Using PBEsol in the unnamed code, candidates from 11 crystals that contain nitrogen are calculated one after the other until one has a static permittivity within 0.9 of 31.5.

Earlier calculations already give the band gap of every candidate, listed below.

| candidate | structure | band gap (eV) |
|---|---|---|
| Al2Ga3InAsN5 | P3 | 1.315 |
| BC2N | P222_1 | 2.001 |
| Th2TeN2 | I4/mmm | 1.511 |
| Hf2GeN4 | Pm | 1.338 |
| Al4GaN5 | I-4 | 3.252 |
| Si3N4 | I-43d | 3.958 |
| Ge2SiN4 | I-42d | 2.560 |
| Ti3GeN4O2 | P1 | 2.248 |
| Y3ScGa2N6 | Cm | 1.737 |
| GaAlN2 | Pmc2_1 | 2.963 |
| Y2ScInN4 | C2/m | 0.876 |

Guiding the choice: in earlier results for crystals that contain nitrogen, those with a larger band gap mostly had a lower static permittivity.

Starting with Si3N4, the result is 9.6.

Since this falls short, a candidate with a smaller band gap is chosen: Ti3GeN4O2 (2.248 eV), which returns 10.8.

Too low. Next is Y2ScInN4, which has a smaller band gap (0.876 eV), giving 49.3.

The linear estimate from the last two results is a band gap of about 1.510 eV. Of the crystals left, Th2TeN2, at 1.511 eV, is nearest, and it gives 30.9.

Close enough to 31.5. This crystal is the one, found after four runs.